Target: a mean nearest-neighbour distance of 2.5019 Å for TaNb3P4 (Pmm2), within 0.0020 Å. Calculations with PBEsol in VASP search over biaxial strain in the (010) plane. Runs can be made at -1.2, 0, +1.2 and +2.4 % and at no other settings.

The first run, at +1.2 %, gives 2.5273 Å.

The value so far is too high. Since stretching a crystal usually moves its atoms apart, the next run uses -1.2 %, which gives 2.5025 Å. The result lies within tolerance, and the search is complete after two runs.